The formation energy is calculated with revPBE in SIESTA for one candidate at a time, until one of 12 crystals that contain titanium gives -2.6654 eV/atom within 0.1000 eV/atom.

For each candidate, the known mean atomic mass is given in the following table.

| candidate | mean atomic mass (u) |
|---|---|
| Hf3TiO8 (I-42m) | 59.28 |
| TiZn2Ni2Au (P4mm) | 82.16 |
| Sr2TiTaO6 (Fm-3m) | 50.01 |
| TiAg (P4/nmm) | 77.87 |
| CaTi2PbO6 (Cmcm) | 43.90 |
| HfTi2Pb3O9 (Cmmm) | 69.32 |
| TiNbGe4 (F222) | 71.88 |
| LaYTi2O6 (Fm-3m) | 41.95 |
| HfTiSi2Ge2 (P2) | 71.30 |
| TiCu (P4/nmm) | 55.71 |
| SrTi2SnO6 (Amm2) | 39.81 |
| TiMoN2 (P-3m1) | 42.96 |

Earlier results for crystals that contain titanium show that those with a higher mean atomic mass mostly have a higher formation energy. This is used to guide the choice of candidates.

First, TiCu is calculated. Its formation energy is -0.1327 eV/atom. Too high. A lower mean atomic mass is chosen next, that of SrTi2SnO6 (39.81 u), which yields -2.6964 eV/atom. This matches -2.6654 eV/atom within the tolerance, so the search is concluded with this crystal.